This page tracks a search: what pressure brings the volume per atom of Al2Au (antifluorite) to 16.988 Å³, to within 0.090 Å³? The calculations use PBEsol in ABINIT 10.8.3. The workflow accepts only 0, 4, 8, 12 and 16 GPa as settings, so the answer has to come from this list.

Our first run uses 0 GPa and returns 18.065 Å³. The current value is too high. Physics tells us that pressure lowers the volume per atom. On that basis we pick 4 GPa next and get 17.494 Å³. From the last two runs, a linear estimate gives about 7.5 GPa. The nearest setting we can use is 8 GPa, and it gives 17.010 Å³. The result falls within the tolerance, and we stop after three runs.